### Screening crystals that contain indium by maximum atomic spin moment

This part records a search among 11 crystals that contain indium for a maximum atomic spin moment of 0.61 μB, within 0.10 μB. Each candidate was calculated on its own with PBEsol in GPAW 26.7.0. I took the crystal structures as relaxed with PBE and did not relax them again.

From earlier calculations I already have the density of states near the Fermi level of every candidate. They are listed here:

| candidate | structure | DOS within 0.2 eV of the Fermi level (states/eV per atom) |
|---|---|---|
| MnInPt | P6_3/mmc | 0.6 |
| MnInO3 | P6_3/mmc | 0.2 |
| InCoO3 | P6_3/mmc | 0.6 |
| In2Fe3 | R-3m | 1.0 |
| InCoAu2Sn | P3m1 | 1.1 |
| In2Co3 | R-3m | 1.2 |
| InFeO3 | P6_3/mmc | 0.5 |
| InCo2Cu | P3m1 | 0.9 |
| V6AlIn | Pm-3 | 1.7 |
| TiInAs2 | P3m1 | 0.8 |
| MnInNi2 | Heusler | 0.7 |

In my earlier results for crystals that contain indium, those with a higher density of states near the Fermi level mostly have a smaller maximum atomic spin moment. I used this to guide the choice, but only within crystals that contain indium.

For the first candidate, InCo2Cu, I obtained 1.79 μB.

That is too high, so I moved to a crystal with a higher density of states near the Fermi level: In2Co3, at 1.2 states/eV per atom. It gave 1.32 μB.

Following a straight line through the last two results leads to a density of states near the Fermi level of about 1.7 states/eV per atom. I ran V6AlIn, the nearest remaining candidate at 1.7 states/eV per atom, and obtained 0.27 μB.

After three runs, I stopped the search without a match. Judging from the results so far and the rule that guided the search, the wanted crystal should have a density of states near the Fermi level between 1.2 states/eV per atom and 1.7 states/eV per atom, but none of the untried candidates lies in that range. The closest result was that of V6AlIn, at 0.27 μB.